Searching crystals of space group P6/mmm for a target density of states near the Fermi level

This page follows a search among 10 crystals of space group P6/mmm for a density of states near the Fermi level of 1.199 states/eV per atom, within 0.010 states/eV per atom. Each candidate gets its own r2SCAN+SOC calculation in the unnamed code. The table lists the mean atomic mass of each candidate, which is already known.

| candidate | mean atomic mass (u) |
|---|---|
| LaIr5 | 183 |
| In2Ni3Sn | 87 |
| LaPd2 | 117 |
| Ti4Al3 | 39 |
| Al2Mo | 50 |
| Nb4Al3 | 65 |
| In2Ni3Ag | 86 |
| ZrP2 | 51 |
| YGa2 | 76 |
| MoB2 | 39 |

For crystals of space group P6/mmm, earlier results link a higher mean atomic mass to a higher density of states near the Fermi level in most cases, and we pick candidates accordingly.

1. First comes Nb4Al3, with a result of 0.848 states/eV per atom.
2. This is too low, so we move to a crystal with a higher mean atomic mass: LaPd2, with 117 u. It gives 0.553 states/eV per atom.
3. The result for LaPd2 moves away from the target, against the rule of thumb, so the mean atomic mass does not decide everything. We need a higher result, so we take LaIr5, with a higher mean atomic mass of 183 u. The calculation gives 1.192 states/eV per atom.

The search therefore ends with this crystal as the one we are looking for.